Selecting one of the crystals that contain sulfur by refractive index

Among 12 crystals that contain sulfur, one is sought whose refractive index equals 1.7 to within 0.1. Calculations with PBEsol in Quantum ESPRESSO are made for a single candidate at a time.

The band gap of each candidate is known from earlier calculations and is listed below.

\begin{tabular}{lrr}
\hline
candidate & structure & band gap (eV) \\
\hline
Na3BS3 & C2/c & 2.5 \\
La2SO2 & P-3m1 & 3.0 \\
Zn4SeS3 & P-43m & 1.8 \\
BaS & P6\_3/mmc & 2.3 \\
CaSO4 & Cmcm & 6.1 \\
K3Li5S4 & P-43m & 2.7 \\
BeS & NiAs type & 1.4 \\
Rb2S & P6\_3/mmc & 2.1 \\
NaYS2 & R-3m & 2.1 \\
Mg2SeS & P4/mmm & 2.1 \\
Al4SeC2S & I-4 & 1.3 \\
Be4SeS3 & P-43m & 2.4 \\
\hline
\end{tabular}

The choice is guided by earlier results for crystals that contain sulfur, in which a larger band gap usually accompanies a lower refractive index. A first calculation, for La2SO2, returns 2.3. With the value above the target, a candidate with a larger band gap is needed, and CaSO4 (6.1 eV) gives 1.7. This crystal is therefore the one being looked for.